The goal is a crystal with a mean nearest-neighbour distance of 2.5997 Å, within 0.0300 Å, from a pool of 13 crystals of four elements. Calculations with PBE, run in VASP 6.6.1, check the candidates one by one. The following table lists the known mean atomic mass of each candidate.

\begin{tabular}{lrr}
\hline
candidate & structure & mean atomic mass (u) \\
\hline
Zn2CdHgS4 & P3m1 & 72 \\
ZnFe6HgC2 & Fm-3m & 63 \\
MnCoNi3Pt3 & P-4m2 & 109 \\
AlGa2In2N5 & C222\_1 & 47 \\
Al6Sb2P3N & P3m1 & 43 \\
BaCaAu2Si2 & Pmm2 & 105 \\
Ga4InSb3As2 & R3m & 91 \\
LiLaSnP2 & Pmmm & 65 \\
CaMnSnO4 & Imma & 40 \\
BaHf2PbO6 & Amm2 & 80 \\
Nb2V2MoC5 & R-3m & 44 \\
MgCd2Se2S & P-3m1 & 73 \\
SiGeSn2Te8 & Pmmm & 113 \\
\hline
\end{tabular}

Among crystals of four elements, a higher mean atomic mass has mostly gone with a larger mean nearest-neighbour distance in earlier results, and the search uses this to pick candidates. Calculated first, CaMnSnO4 yields a mean nearest-neighbour distance of 2.1363 Å. The result lies below the target. We move to a crystal with a higher mean atomic mass, BaHf2PbO6 (80 u), and get 2.1850 Å. The value falls short, which calls for a higher mean atomic mass. Next comes SiGeSn2Te8, with 113 u, and it yields 2.8262 Å. A straight line through the last two results puts the target at a mean atomic mass of about 101 u. Of the crystals left, BaCaAu2Si2 comes nearest, at 105 u, and gives 2.7610 Å. A linear estimate from the last two results points to a mean atomic mass near 85 u. The closest remaining candidate is Ga4InSb3As2, with 91 u, and its result is 2.6136 Å. This is the crystal the search was looking for, found after five runs.